Crystals that contain sodium: identification of a crystal with a target formation energy

Target: a formation energy of -0.713 eV/atom, within 0.060 eV/atom. Candidates: 11 crystals that contain sodium. Method: PBEsol in VASP, one candidate per run. Values of mean nearest-neighbour distance for each candidate, from earlier calculations, are listed below.

\begin{tabular}{lrr}
\hline
candidate & structure & mean nearest-neighbour distance (Å) \\
\hline
NaAg2Sb & Heusler & 2.961 \\
BaNa4S2I2 & P4/mmm & 2.872 \\
NaLi2CuS2 & P-6m2 & 2.553 \\
NaYO2 & P6\_3/mmc & 2.164 \\
NaLi3C2O6 & C2/m & 1.554 \\
NaLi3Ga4S8 & P-4 & 2.334 \\
Na4IrO4 & I4/m & 2.084 \\
BaNa4S2Cl2 & P4/mmm & 2.773 \\
NaIn3Sb2Te2 & P-4m2 & 2.845 \\
NaZnHBr2 & Pmmm & 2.401 \\
Na2Br3 & R-3c & 2.930 \\
\hline
\end{tabular}

The selection uses a trend from earlier results for crystals that contain sodium: where the mean nearest-neighbour distance is larger, the formation energy is mostly higher. The search starts with NaLi3Ga4S8, which gives -1.005 eV/atom. The result falls short of the target. The next candidate has a larger mean nearest-neighbour distance: NaLi2CuS2 (2.553 Å), which gives -0.749 eV/atom. The target is reached with NaLi2CuS2 (-0.749 eV/atom), after two runs.